This record covers a search among 15 crystals of three elements for a volume per atom of 12.790 Å³ within 0.400 Å³. The volume per atom of each candidate was calculated individually, using OFR2 in VASP.

The candidates and their known mean atomic mass were as follows.

```
candidate              mean atomic mass (u)
MnInCo2 (Heusler)                     71.91
Al6Sb5As (P-62m)                      70.47
Si2GeC (P-4m2)                        35.20
V3MoC2 (P-3m1)                        45.47
Cr2Al2C3 (C2/m)                       27.71
Lu2GeTe (I-42d)                      137.54
InCd2N (R-3m)                         88.41
Al4Sb3As (Pm-3m)                      68.52
InAuPd2 (P4/mmm)                     131.16
Al4CuMo (I4/mmm)                      44.57
Zr5C2N3 (P-6m2)                       52.22
NbCoSi (half-Heusler)                 59.97
TiAl5Cu (P4/mmm)                      35.19
BaZn2Ni (R3m)                         81.70
Nb2Al3Pt (P6_3/mmc)                   76.97
```

Among crystals of three elements, earlier data showed mean atomic mass and volume per atom mostly rising together: a higher mean atomic mass usually meant a larger volume per atom. Candidates were picked accordingly.

1. A first calculation for NbCoSi returned 14.470 Å³.
2. Too high. The next candidate, Zr5C2N3, had a lower mean atomic mass (52.22 u) and gave 12.700 Å³.

This crystal satisfied the criterion, and the search was closed.